Using TASK in GPAW, we calculate the minimum direct gap of one candidate after another from 10 crystals of two elements until one comes within 0.200 eV of 2.887 eV. All structures had first been relaxed with PBE, and the calculations were then done on them. The candidates, with their known mean atomic mass, are listed in the following table.

```
candidate	structure	mean atomic mass (u)
BP	zinc blende	21
GaN	NiAs type	42
SiGe3	P3m1	61
GeO2	Pbcn	35
GaP	wurtzite	50
InAs	wurtzite	95
SiC	P3m1	20
ZrO2	P2_1/c	41
CdF2	fluorite	50
ZrO2	P4_2/nmc	41
```

Earlier results for crystals of two elements show that those with a higher mean atomic mass mostly have a smaller minimum direct gap. This guides the choice of the next candidate. For the first candidate, GaP, the minimum direct gap comes out at 2.229 eV. The result is below the target. We therefore move to a lower mean atomic mass and take GaN (42 u), which gives 2.339 eV. As the result lies below the target, the next choice is GeO2, with a lower mean atomic mass of 35 u. It gives 2.809 eV. This is the crystal that was sought, so the search stops after three runs.